Screening films with (111) faces for a chosen net spin moment per atom

Out of 11 films with (111) faces, which has a net spin moment per atom of 0.68 μB, within 0.07 μB? I computed candidates one after another with LDA in SIESTA. The crystal structures used here were relaxed with PBE first.

Earlier calculations give the density of states near the Fermi level of each candidate:

| candidate | crystal structure | film | DOS within 0.2 eV of the Fermi level (states/eV per atom) |
|---|---|---|---|
| Ga2Fe3Pt3(111) | – | 8 Å, Pt at the surface | 0.778 |
| NiPt3(111) | Cu3Au type | 9.0 Å | 1.818 |
| VAg3(111) | Cu3Au type | 4.8 Å | 1.207 |
| Fe(111) | bcc | 9.8 Å | 1.200 |
| Mn3Ga2Fe3(111) | – | 8 Å, Mn at the surface | 1.284 |
| Ta9Fe2(111) | – | 10 Å, Fe at the surface | 1.436 |
| GaFe3(111) | – | 8 Å, Fe at the surface | 0.971 |
| Ga2Fe3Ni3(111) | – | 8 Å, Ni at the surface | 0.861 |
| FeNi3(111) | Cu3Au type | 6.1 Å | 1.025 |
| Ni3Pt(111) | Cu3Au type | 4.2 Å | 2.010 |
| Ni(111) | fcc | 6.1 Å | 2.047 |

The choice uses a trend from earlier results for films with (111) faces: where the density of states near the Fermi level is higher, the net spin moment per atom is mostly smaller.

First candidate Mn3Ga2Fe3(111), result 2.04 μB. Too high. A higher density of states near the Fermi level should help, so Ni(111) (2.047 states/eV per atom) comes next and yields 0.66 μB. So this one matches 0.68 μB, and the search ends here.